Objective: find the pressure at which the density of Co2CuS4 (spinel) reaches 5.20 g/cm³ within 0.02 g/cm³. Each run is a PBEsol calculation in GPAW. Runs are available only at the following settings: 0, 2.5, 5 and 10 GPa.

The first run is made at 10 GPa and gives 5.37 g/cm³.

Because pressure raises the density, and the value obtained so far is too high, the search moves to 5 GPa. This run gives 5.21 g/cm³.

This value lies within the tolerance around the target of 5.20 g/cm³, so the search stops here.